Question: at which biaxial strain in the (0001) plane does the mean nearest-neighbour distance of MoN (P6_3mc) reach 2.137 Å, within 0.001 Å? Answered by calculations with PBEsol in Quantum ESPRESSO 7.5. The admissible settings are -1.5, -0.75, 0, +0.75 and +1.5 %, and no others.

First result, at −0.75 %, is 2.127 Å. The value so far is too low. Since stretching a crystal usually moves its atoms apart, the next setting is 0 %, on the side this indicates. It gives 2.130 Å.

Estimate (straight line, last two runs): +1.75 %. Available setting closest to it: +1.5 %, with 2.136 Å. This is within the tolerance, and the search ends.

Summary of runs in the sequence carried out:

| strain (%) | mean nearest-neighbour distance (Å) |
|---|---|
| −0.75 | 2.127 |
| 0 | 2.130 |
| 1.5 | 2.136 |